**Finding a target longitudinal speed of sound among crystals of the Cu3Au type**

We search among 10 crystals of the Cu3Au type for one whose longitudinal speed of sound equals 5.2 km/s to within 0.1 km/s. Each candidate is calculated in turn, using MACE-MPA-0 in MACE.

Before the search begins, it helps to recall the volume per atom of each candidate, which earlier calculations have already provided. These values are given in the following table.

```
candidate  volume per atom (Å³)
AlPt3                    15.094
ZrAl3                    17.147
NiCu3                    11.716
La3In                    32.694
AuRh3                    14.998
La3Al                    30.915
NbPt3                    15.980
NbIr3                    15.203
ScIn3                    23.332
Fe3Mo                    11.609
```

Among crystals of the Cu3Au type, a larger volume per atom has mostly gone together with a lower longitudinal speed of sound in earlier results, and the search uses this to decide which candidate to try. Our first calculation is for AuRh3, and it returns a longitudinal speed of sound of 4.8 km/s. Because the last value is too low, the next candidate should have a smaller volume per atom. NiCu3, at 11.716 Å³, is chosen and yields 4.9 km/s. Since the value lies below the target, we turn to a crystal with a smaller volume per atom, namely Fe3Mo with 11.609 Å³, and obtain 5.2 km/s. This crystal is therefore the one the search was looking for.